Finding a crystal with the required maximum zone-centre phonon frequency without LO shift among crystals that contain chromium

We seek, among 11 crystals that contain chromium, one with a maximum zone-centre phonon frequency without LO shift of 417.79 cm⁻¹ (tolerance 10.00 cm⁻¹). Candidates are calculated one by one with MACE-MPA-0 in MACE. The candidates and their mean nearest-neighbour distances, as found in earlier calculations, are given in the table.

```
candidate           mean nearest-neighbour distance (Å)
MgCr4Te8 (R-3m)                                  2.7441
TiCrH (Amm2)                                     1.8350
Nb2CrSi6 (C222)                                  2.5265
NbCrN2 (P3m1)                                    1.9211
ZrHf2Cr2N5 (R3m)                                 2.1736
Hf2Ti3CrN6 (P-6)                                 2.0257
CrIn2O4 (spinel)                                 2.1433
CrFe2B3 (Amm2)                                   1.9446
Nb2MnCrP2 (Pmn2_1)                               2.3935
Ti4Cr4CN7 (Amm2)                                 2.0305
Nb3Cr2N5 (C2/m)                                  2.0641
```

Among crystals that contain chromium, a larger mean nearest-neighbour distance has mostly gone with a lower maximum zone-centre phonon frequency without LO shift in earlier results, and we use this to choose.

First, MgCr4Te8: 216.04 cm⁻¹. Since the value falls short of the target, we choose a smaller mean nearest-neighbour distance: Nb2CrSi6 (2.5265 Å), which gives 423.32 cm⁻¹. The result agrees with the target of 417.79 cm⁻¹ within the tolerance, so this is the crystal sought.